The question is at which biaxial strain in the (0001) plane the maximum zone-centre phonon frequency without LO shift of ZrSiC2 (P3m1) comes to 839 cm⁻¹, within 1 cm⁻¹. It was answered by calculations with PBEsol using VASP 6.6.1. Results can be obtained at -2, -1, 0, +1 and +2 %, and at no other settings.

A first run was made at 0 % and gave 844 cm⁻¹. As the value was too high and the direction of change was not yet known, a second run was made at +2 %. It gave 834 cm⁻¹. A straight line through the last two runs reaches the target at about +1.0 %. The nearest available setting, +1 %, gave 839 cm⁻¹. The target of 839 cm⁻¹ was thus met within the tolerance, and no further runs were made.